We calculate the minimum direct gap of 10 crystals that contain tin one after another, with LDA in GPAW, until one lands within 0.070 eV of 1.953 eV. A prior relaxation with r2SCAN+rVV10 supplies the structures used here.

The mean atomic mass of each candidate, known beforehand, appears below.

```
candidate,structure,mean atomic mass (u)
SnS2,R-3m,61
GeSnSeS,P2_1/m,76
GeSnO4,P-3m1,43
MgSnO2,P4mm,44
SnSe,Pnma,99
SnICl,Pnma,94
SrSnBr4,P4/nmm,88
TaSn2SbO6,Pmm2,64
Ge2Sn2Te3Se,Pm,106
PtSnSe4,P2/m,105
```

Earlier results on crystals that contain tin guide the selection. Where the mean atomic mass is higher, the minimum direct gap is mostly smaller. The first calculation treats GeSnSeS and yields 0.876 eV. Since the value is too low, we choose GeSnO4, whose mean atomic mass is lower at 43 u. Its result is 2.074 eV. A linear estimate points to a mean atomic mass of roughly 46 u. The closest remaining candidate is MgSnO2, with 44 u. It yields 1.967 eV. The result matches the target of 1.953 eV within the tolerance. This is the crystal the search looks for.